The aim was to find which of 11 crystals of space group P-6m2 that contain sulfur had a mean nearest-neighbour distance of 2.85 Å, within 0.02 Å. The mean nearest-neighbour distance was calculated for one candidate at a time with MACE-MPA-0 in MACE. The mean atomic mass of each candidate was already known and is listed below.

\begin{tabular}{lr}
\hline
candidate & mean atomic mass (u) \\
\hline
Na6CS & 22.8 \\
Cd2SeS & 84.0 \\
MgCuS2 & 38.0 \\
BaSrSn2S6 & 65.5 \\
CaLa3As3S & 89.2 \\
Nb2SeS & 74.2 \\
Fe3GeS4O & 42.7 \\
Sc2Se2S & 56.0 \\
In2Se2S & 83.9 \\
V2SiS2N2 & 31.7 \\
Sc2GaInS6 & 46.7 \\
\hline
\end{tabular}

Among crystals of space group P-6m2 that contain sulfur, a higher mean atomic mass had mostly gone with a larger mean nearest-neighbour distance in earlier results. The search used this as a guide, within crystals of space group P-6m2 that contain sulfur only. The first candidate was MgCuS2, with a calculated mean nearest-neighbour distance of 2.36 Å. Below target, so the search moved to a higher mean atomic mass: In2Se2S (83.9 u) gave 2.67 Å. Too low. A higher mean atomic mass was sought, and CaLa3As3S, at 89.2 u, gave 2.90 Å. A straight line through the last two results put the target at a mean atomic mass of about 88.0 u. Of the remaining candidates, Cd2SeS came nearest (84.0 u) and gave 2.80 Å. Search outcome: no match after four runs. Expected mean atomic mass of the wanted crystal, from the data and the search rule: 84.0 u to 89.2 u. Untried candidates in that range: none. Closest result: CaLa3As3S, 2.90 Å.